For TiN (rock salt), we look for the strain along [111] under uniaxial stress that gives a volume per atom of 9.308 Å³, to within 0.004 Å³. Each run is a PET-OMAD-S calculation in UPET. The choice is restricted to -0.8, 0, +0.8 and +1.6 %, since these are the only settings at which a run can be made.

At 0 %, the starting point, the result is 9.280 Å³.
So far the value is too low. Physics gives a clear hint here: stretching a crystal usually gives it more volume. Following that hint, we move to +0.8 % and obtain 9.310 Å³.
That is close enough to the target of 9.308 Å³, so we stop.